### Minimum direct gap of Mg2SiGeO6 (Cc) tuned by strain along [010] under uniaxial stress

Calculations with r2SCAN in VASP were used to find the strain along [010] under uniaxial stress that brought the minimum direct gap of Mg2SiGeO6 (Cc) to 4.45 eV, within 0.01 eV. Only the settings 0, +1.2, +2.4 and +3.6 % were available for runs.

The first run, at 0 %, gave 4.48 eV. The result of the first run, made at an end of the range of settings, was too high. That left only the settings on one side. +2.4 % was tried next and gave 4.41 eV. A linear estimate placed the target at about +1.0 %. The run was made at +1.2 % instead, as the nearest possible setting, and gave 4.44 eV. The search ended here, since the result was inside the tolerance. Total: three runs.